### Finding the pressure at which Sn (I4_1/amd) reaches a target lattice parameter a

The question addressed here is which pressure brings the lattice parameter a of Sn (I4_1/amd) to 5.742 Å, to within 0.007 Å, and it is answered by a series of PBE+D3(BJ) calculations with CP2K. Only the settings 0, 1.5, 3 and 4.5 GPa are admissible in the runs, which means that the search proceeds over these values alone.

The search opens with a run at 0 GPa, which gives 5.885 Å. As the current result is too high and pressure usually shortens the lattice parameters, the search continues on the side this indicates, with 3 GPa. That run gives 5.786 Å.

The linear estimate from the last two runs places the target at roughly 4.3 GPa, so the next run is made at 4.5 GPa, the nearest setting available. It gives 5.745 Å. This lies within the tolerance around the target of 5.742 Å, so the search ends here after three runs.